**A wanted bulk modulus among crystals that contain cadmium**

Among 12 crystals that contain cadmium, we seek one whose bulk modulus is 63 GPa, to within 4 GPa. Runs in MACE with MACE-MPA-0 give the bulk modulus candidate by candidate. Each candidate already has a calculated formation energy. The values are these:

| candidate | formation energy (eV/atom) |
|---|---|
| Mg2CdPb (Pmm2) | −0.05 |
| Mg3Zn3Cd2O8 (P3m1) | −1.88 |
| MgZn2CdTe4 (Cm) | −0.58 |
| Ga2CdO4 (R3m) | −1.72 |
| HfCd4SnO8 (P2/m) | −1.84 |
| CdSnPb2Se4 (R3m) | −0.51 |
| Mg4CdO5 (R-3m) | −2.47 |
| Zn2CdSe2S (P1) | −0.70 |
| MgZn2CdSe4 (Cm) | −0.82 |
| MgAlIn3CdO8 (R3m) | −2.03 |
| CdCu2SiSeS3 (Cm) | −0.48 |
| Cd4SiSnO8 (I-4) | −1.64 |

Earlier results for crystals that contain cadmium show a trend: as the formation energy grows, the bulk modulus mostly falls. This trend steers the choice of the next candidate.

The first calculation treats HfCd4SnO8 and yields 132 GPa.

That is too high, so the next candidate has a higher formation energy: CdCu2SiSeS3, at −0.48 eV/atom. It gives 65 GPa.

This is the crystal sought. The search takes two runs in all.